### Search for the thickness of a film with (110) faces at which MgVO3 (Cmcm) reaches a target band gap

This section describes a search for the thickness of a film with (110) faces that brings the band gap of MgVO3 (Cmcm) to 3.435 eV, with a tolerance of 0.008 eV. All runs use N12-SX in VASP. The geometries are those obtained from an earlier relaxation with HSE06. Calculations can be performed only at 4.7, 9.3, 14 and 18.6 Å.

The initial setting is 9.3 Å, for which the calculation gives 3.329 eV. The value obtained so far lies below the target. To determine the direction in which to proceed, a run at 18.6 Å is added, and 3.279 eV is obtained. The value moved away from the target. The setting is therefore changed in the opposite direction, to 4.7 Å, where 3.440 eV is obtained. This result is accepted as within the tolerance, and the search is concluded.